**Selecting from crystals that contain germanium by minimum direct gap**

Among 8 crystals that contain germanium, we seek one with a minimum direct gap of 2.012 eV (within 0.040 eV). Candidates are calculated singly, with PBEsol0 in VASP, until one meets this. The crystal structures had been relaxed beforehand with another method, rev-vdW-DF2. The mean atomic mass is already known for every candidate and is listed in the table below.

| candidate | structure | mean atomic mass (u) |
|---|---|---|
| Ge2Sb2Te5 | P-3m1 | 114.1 |
| Ge2Sn2Se3S | Pm | 81.5 |
| Sc2Ge2S5 | P-3m1 | 43.9 |
| Sc2Ge2Se5 | P-3m1 | 70.0 |
| Sc2Ge2Te5 | P-3m1 | 97.0 |
| ScGe2SbTe5 | P3m1 | 105.6 |
| GeSnO2 | Cmc2_1 | 55.8 |
| GeSnS2 | Pmn2_1 | 63.9 |

The choice is guided by earlier results for crystals that contain germanium, in which those with a higher mean atomic mass mostly have a smaller minimum direct gap.

1. The search begins with GeSnO2, for which the calculation gives 3.639 eV.
2. Since the value exceeds the target, the next candidate should have a higher mean atomic mass. This is ScGe2SbTe5, at 105.6 u, which yields 1.274 eV.
3. From the last two results, a straight line suggests a mean atomic mass of about 90.1 u. The remaining candidate closest to this is Sc2Ge2Te5 (97.0 u), giving 1.699 eV.
4. That is too low, so the next candidate is a crystal with a lower mean atomic mass: Ge2Sn2Se3S, whose mean atomic mass is 81.5 u. It gives 1.979 eV.

That matches the target, 2.012 eV, and the search ends here.